At what biaxial strain in the (0001) plane does the in-plane stress of CsRe2BiO8 (P-3m1) reach 1.0 GPa, within 0.1 GPa? Calculations with PET-OMAD-S in UPET 0.3.1 answer the question. The calculations could be run only at -3, -1.5, +1.5 and +3 %.

The first run, at +1.5 %, gives 0.5 GPa. So far the value is too low. Physics tells us that more stretching needs more tensile stress. That points the search toward +3 %. The run there gives 1.0 GPa. This result is close enough to the target of 1.0 GPa. The search is over after two runs.